The task is to find the pressure at which the minimum direct gap of BaSr2Hf4PbO12 (I4/mmm) reaches 3.915 eV, within 0.020 eV. Each run is a PBE calculation in Quantum ESPRESSO. The set of permitted settings is limited to 0, 5, 10 and 15 GPa.

The initial run is made at 0 GPa and gives 3.685 eV. With the first run at an end of the range and its value too low, only one direction is left to explore. The workflow continues with 5 GPa: 3.792 eV. The linear estimate from the last two runs is about 10.7 GPa. The run at 10 GPa, the closest available setting, gives 3.885 eV. The last step went the right way but not far enough. The next run goes further, to 15 GPa, and gives 3.969 eV. Between 10 GPa and 15 GPa the result passes the target of 3.915 eV, but both values stay outside the tolerance and no further setting is available. The best result is 3.885 eV, at 10 GPa. A straight line through the two results reaches the target at about 11.8 GPa.